## Searching crystals that contain tellurium for a target density

The density should be 6.200 g/cm³, within 0.100 g/cm³. Candidates: 12 crystals that contain tellurium, calculated in turn with PET-OMAD-S in UPET 0.3.1. Already available for all candidates is the mean atomic mass:

```
candidate            mean atomic mass (u)
Sn3Te2Se (P-3m1)                    115.1
HgTe (P3_221)                       164.1
SrGeTeS6 (P-31c)                     53.4
Sc2GeTe2Se2 (I-4m2)                  82.2
MgZnHgTe3 (Imm2)                    112.2
Mg3ZnGe4Te12 (Pm)                    98.0
ScTe (rock salt)                     86.3
RbSrLaTeO6 (F-43m)                   53.6
Mo2TeSO12 (I4mm)                     34.0
PbTe (zinc blende)                  167.4
BaAgTeF (P4/nmm)                     97.9
Cd5HgTe6 (P31m)                     127.4
```

The choice of candidates follows a trend seen earlier for crystals that contain tellurium. Those with a higher mean atomic mass mostly have a higher density.

1. First candidate: Sc2GeTe2Se2, density 5.344 g/cm³.
2. The result is too low. Moving to a higher mean atomic mass, MgZnHgTe3 at 112.2 u gives 5.839 g/cm³.
3. A linear estimate puts the target at a mean atomic mass of about 134.1 u. Cd5HgTe6 comes nearest with 127.4 u and yields 6.162 g/cm³.

The result is close enough to 6.200 g/cm³, and the search ends with this crystal.